We want the pressure at which CdGeAs2 (chalcopyrite) has a density of 8.2 g/cm³, with a tolerance of 0.1 g/cm³. Each run is a PBE calculation in the unnamed code. For this question, the set of allowed settings is fixed: 0, 9, 15, 22.5 and 30 GPa.

The first setting tried is 0 GPa, which gives 5.3 g/cm³.

The next run uses 9 GPa and gives 6.0 g/cm³. This choice follows from two facts: the value so far is too low, and pressure raises the density.

A straight line through the last two runs reaches the target at about 37.3 GPa. The nearest available setting is 30 GPa, and it gives 8.5 g/cm³.

We know the target lies between the results for 9 GPa and 30 GPa, so we run at 22.5 GPa in between. It gives 8.2 g/cm³.

This lies within the tolerance around the target, and the search is complete after four runs.